**Search over biaxial strain in the (001) plane for a wanted in-plane stress of InAg5SnSb (Pmm2)**

For InAg5SnSb (Pmm2), the biaxial strain in the (001) plane was sought at which the in-plane stress equals -1.038 GPa, within 0.100 GPa. The answer was obtained from LDA calculations in SIESTA 5.4.2. Calculations are restricted to the settings -3, -1.5, +1.5 and +3 %, and no others can be run.

At -1.5 %, the first run gave -0.763 GPa. It is known that more stretching needs more tensile stress. With the current value too high, the search was therefore moved to -3 %, where -1.256 GPa was found. The search ended without a suitable setting. The results for -3 % and -1.5 %, which are neighbours among the available settings, enclose the target of -1.038 GPa, yet both lie outside the tolerance. -3 % comes closest, at -1.256 GPa, and linear interpolation between the two gives about -2.3 % for the target.